Target for AlAs (zinc blende): band gap of 0.23 eV, tolerance 0.03 eV. The setting varied is thickness of a film with (110) faces. Calculations use PBEsol in GPAW 26.7.0. We can compute at 6, 10, 14.1 and 18.1 Å, and at no setting in between.

At 10 Å the result is 0.69 eV.

Too high, and the direction is not yet known. Second run at 6 Å: 0.23 eV.

The target is met within tolerance after two runs. No further runs.